Among 10 crystals that contain carbon, a crystal with a density of 4.1 g/cm³ is sought, within a tolerance of 0.3 g/cm³. Each candidate is calculated in turn, with r2SCAN in VASP. For all candidates, the mean atomic mass is available in advance. The values are as follows.

```
candidate	structure	mean atomic mass (u)
NbMoSiC	R3m	57.2
Ti2Al3C4	P6_3/mmc	25.0
Pb7C	Amm2	182.8
HfSiC2	Pm	57.6
Ti6C5N	P-3m1	30.1
Al8C5	R-3m	21.2
WSiC2	P-4m2	59.0
Si5C	P3m1	25.4
TaWC2	P3m1	97.2
TaNb2C3	I4/mmm	67.1
```

In earlier work on crystals that contain carbon, crystals with a higher mean atomic mass have mostly shown a higher density. The next candidate is chosen with this in mind.

The search began with Pb7C. Its density came out as 9.2 g/cm³.

As the value is too high, the search moved to a lower mean atomic mass, choosing TaWC2 (97.2 u). The calculation gave 12.1 g/cm³.

Against expectation, TaWC2 gave a result further from the target. The mean atomic mass does not account for everything, and the search goes on. As the value is too high, the search moved to a lower mean atomic mass, choosing Al8C5 (21.2 u). The calculation gave 3.0 g/cm³.

The straight line through the two latest results met the target at a mean atomic mass of about 30.4 u, and Ti6C5N, at 30.1 u, was the nearest candidate left. It gave 5.0 g/cm³.

Too high. Following the rule of thumb, Ti2Al3C4 was chosen next for its lower mean atomic mass of 25.0 u, and it gave 3.9 g/cm³.

This identifies the crystal in question, and no further candidates were examined.